For ZrVS4 (P-6m2), I searched for the biaxial strain in the (0001) plane that brings the density to 3.87 g/cm³ ± 0.01 g/cm³. All runs used PBE+D3(BJ) in the unnamed code. Only the settings -1, -0.5, 0, +0.5 and +1 % are open to me for calculations.

The first run, at 0 %, gave 3.93 g/cm³. So far the result is too high. It is known that stretching a crystal usually lowers its density. On that basis I continued with +1 %, which gave 3.87 g/cm³. The result lies within the tolerance of the target, so no further runs are needed.